At what pressure does TiNiGe (Pnma) arrive at a lattice parameter b of 3.638 Å, give or take 0.003 Å? The search below answers this with LDA calculations in VASP. Runs are available at 0, 3, 6 and 9 GPa and at no other settings.

The first run, at 9 GPa, gives 3.632 Å.

So far the result is too low. Physics offers a guide here: pressure usually shortens the lattice parameters. Following that hint, the next run uses 3 GPa and yields 3.666 Å.

With the target caught between 3 GPa and 9 GPa, a run at 6 GPa is the natural next step. It yields 3.648 Å.

Settings 6 GPa and 9 GPa sit next to each other in the available range, and the target of 3.638 Å falls between their results. Neither is close enough to count, however. The best that can be offered is 9 GPa, which gives 3.632 Å, together with a linear estimate of about 7.9 GPa for where the target would be reached.